**Tuning the band gap of Tl3AsS3 (R3m) by pressure**

At which pressure does the band gap of Tl3AsS3 (R3m) come to 1.609 eV, within 0.020 eV? We answer this with GLLB-SC calculations in GPAW 26.7.0. The calculations start from structures previously relaxed with PBEsol. Calculations are available only at 0, 0.5, 1 and 1.5 GPa.

Starting at 0 GPa, we obtain 1.752 eV.

Because the first run, at the end of the range, produced a value above the target, the search continued on the only side left. The run at 0.5 GPa gave 1.602 eV.

This result lies within the tolerance, which ends the search after two runs.